The aim was to find which of 14 crystals that contain tin had a minimum direct gap of 2.01 eV, within 0.07 eV. The minimum direct gap was calculated for one candidate at a time with PBE in VASP. The candidates, with their formation energy from earlier calculations, were as follows.

| candidate | structure | formation energy (eV/atom) |
|---|---|---|
| Ca4SnPbO8 | P2/m | -2.323 |
| MgCdSn2O6 | Cm | -1.678 |
| KLaSn2O6 | I-42m | -2.089 |
| Cs2RbSn3I9 | P-3m1 | -1.050 |
| Si2Sn | I-4m2 | 0.151 |
| BaZr2SnO6 | Amm2 | -2.867 |
| SnSiO4 | I4_1md | -2.023 |
| HfSn3O8 | Cmmm | -2.104 |
| SnPb6Se7 | I4/mmm | -0.549 |
| Si2SnS6 | C2 | -0.443 |
| ZrHf2Si4SnO16 | Immm | -2.661 |
| Zn2SnO4 | Pbam | -1.489 |
| Si5Ge6Sn | C2 | 0.055 |
| GeSnTe2 | R3m | -0.182 |

Among crystals that contain tin, earlier results had shown that the minimum direct gap was mostly smaller where the formation energy was higher. The candidates were picked with this in mind. The calculation for GeSnTe2, taken first, gave 0.56 eV. Since the value fell short of the target, MgCdSn2O6, with its lower formation energy of -1.678 eV/atom, was taken next, giving 1.25 eV. This was too low, so a crystal with a lower formation energy came next: ZrHf2Si4SnO16, whose formation energy was -2.661 eV/atom. It gave 2.10 eV. A straight line through the last two results put the target at a formation energy of about -2.557 eV/atom. Of the candidates left, Ca4SnPbO8 came nearest, at -2.323 eV/atom, and gave 1.99 eV. This was the crystal that was sought, and the search stopped after four runs.